Target: a longitudinal speed of sound of 4.793 km/s for BeTe (zinc blende), within 0.008 km/s. The setting to vary is the biaxial strain in the (001) plane. All runs use PBEsol in Quantum ESPRESSO. Only -1.6, -0.8, 0, +0.8 and +1.6 % can be used. Other settings are not available for runs.

The first run is at 0 %. It gives 4.752 km/s.

Too low so far. To find the direction, the next run is at +0.8 %. The result is 4.712 km/s.

The last two runs suggest, on a straight line, a setting of about −0.82 %. The nearest available one is −0.8 %. At −0.8 %, the value is 4.790 km/s.

That is close enough to 4.793 km/s. No further runs are needed.

The following table gathers every run from the text. Each appears in the order it was made.

\begin{tabular}{lr}
\hline
strain (\%) & longitudinal speed of sound (km/s) \\
\hline
0 & 4.752 \\
0.8 & 4.712 \\
-0.8 & 4.790 \\
\hline
\end{tabular}